For MoGe2 (I4/mmm), we look for the biaxial strain in the (001) plane that gives a density of 9.00 g/cm³ (within 0.01 g/cm³). Calculations with PBEsol in GPAW 26.7.0 will tell us. The answer must come from the settings we can actually run. Those are -1, -0.5, 0, +0.5 and +1 %, and only those.

First try: -1 %. This gives 9.14 g/cm³. So far the value is too high. Since stretching a crystal usually lowers its density, the search moves to -0.5 %. That run gives 9.07 g/cm³. From a straight line through the last two results, we expect the target near 0.00 %. The nearest setting on offer is 0 %. There we get 9.00 g/cm³. This is close enough to the target of 9.00 g/cm³. We stop here.